Sought is the number of layers that brings the minimum direct gap of CdCl2 (R-3m) to 3.66 eV, to within 0.02 eV, as calculated with PBEsol in FLEUR MaX-R8.1. All structures come from an earlier relaxation with PBE+D3(BJ), a different method. At settings other than 1, 2, 3 and 4 layers, no runs are possible.

At 4 layers, the first run gives 3.52 eV. Result of the first run: too low, at an extreme setting. That leaves the settings on one side only. Next: 3 layers, which gives 3.57 eV.

The last step went the right way but not far enough, so the next run is at 1 layer, further on. It gives 3.88 eV. The runs at 1 layer and 3 layers bracket the target. A run at 2 layers, between them, gives 3.66 eV. This is within the tolerance, so the search ends here.